Calculations with r2SCAN in the unnamed plane-wave code were run to find the strain along [111] under uniaxial stress that brings the mean nearest-neighbour distance of BP (zinc blende) to 1.971 Å, within 0.001 Å. Only the following settings are available for the runs: -1.5, 0, +1.5 and +3 %.

Starting at 0 %, the calculation yields 1.964 Å. It is known that stretching a crystal usually moves its atoms apart. As the current value is too low, the next setting is +1.5 %, and it gives 1.968 Å.

From a linear estimate through the last two runs, the target lies at about +2.6 %. The closest setting, +3 %, gives 1.971 Å. With this, the search is complete after three runs.